For 11 crystals that contain tin, PET-OMAD-S calculations in UPET determine the maximum zone-centre phonon frequency without LO shift one crystal at a time until one matches 804.2 cm⁻¹ within 20.0 cm⁻¹.

Below, we list the mean atomic mass that is already known for each candidate.

```json
[
  {"candidate": "ZrSn3S8", "structure": "R-3m", "mean atomic mass (u)": 58.65},
  {"candidate": "TaSi3SnC3", "structure": "P3m1", "mean atomic mass (u)": 52.49},
  {"candidate": "HfSnSe", "structure": "P4/nmm", "mean atomic mass (u)": 125.39},
  {"candidate": "GeSn2P4", "structure": "P2_1/m", "mean atomic mass (u)": 61.99},
  {"candidate": "ZnAl2SnN4", "structure": "Pm", "mean atomic mass (u)": 36.76},
  {"candidate": "Si3Sn2C3", "structure": "R3m", "mean atomic mass (u)": 44.71},
  {"candidate": "Zr3Sn", "structure": "Pm-3n", "mean atomic mass (u)": 98.10},
  {"candidate": "CdCu2SnSe4", "structure": "I-42m", "mean atomic mass (u)": 84.26},
  {"candidate": "Ge9Sn4Pb3", "structure": "P3m1", "mean atomic mass (u)": 109.38},
  {"candidate": "La2Cu2SnPb", "structure": "P-6m2", "mean atomic mass (u)": 121.80},
  {"candidate": "CdSnS2", "structure": "P4/mmm", "mean atomic mass (u)": 73.81}
]
```

For crystals that contain tin, earlier results link a higher mean atomic mass to a lower maximum zone-centre phonon frequency without LO shift in most cases, and the choice of the next candidate follows this trend. Ge9Sn4Pb3 comes first and gives a maximum zone-centre phonon frequency without LO shift of 249.8 cm⁻¹. The result falls short of the target. We pick Si3Sn2C3, with a lower mean atomic mass of 44.71 u, and obtain 807.0 cm⁻¹. The result falls within the tolerance of the target, so this crystal is the one sought, found after two runs.